The task is to find one of 9 crystals that contain bismuth whose maximum zone-centre phonon frequency without LO shift is 193.65 cm⁻¹, within 20.00 cm⁻¹. The maximum zone-centre phonon frequency without LO shift is obtained from calculations with MACE-MPA-0+D3(BJ) in MACE, made for a single candidate at a time.

What is known in advance is the mean atomic mass of each candidate, set out below.

```
candidate,structure,mean atomic mass (u)
Bi2SBr2O,P-4m2,104
In3BiTe5Se,Cm,127
AlIn3Bi4,P3m1,151
MnBi2Te2Se2,R3m,127
Bi3SbS6,R-3m,94
LaSc2BiO6,R3,53
KHfTiBiO6,F-43m,57
BiSb3S6,Cm,77
GeSnBi4Se8,Cm,119
```

Earlier results for crystals that contain bismuth show that those with a higher mean atomic mass mostly have a lower maximum zone-centre phonon frequency without LO shift. This guides the choice among the candidates.

For the first candidate, In3BiTe5Se, the maximum zone-centre phonon frequency without LO shift is found to be 143.80 cm⁻¹.

As the last result is too low, we move to GeSnBi4Se8, whose mean atomic mass is lower at 119 u, and obtain 196.78 cm⁻¹.

This meets the target 193.65 cm⁻¹ within the tolerance, and the search among the crystals concludes after two runs.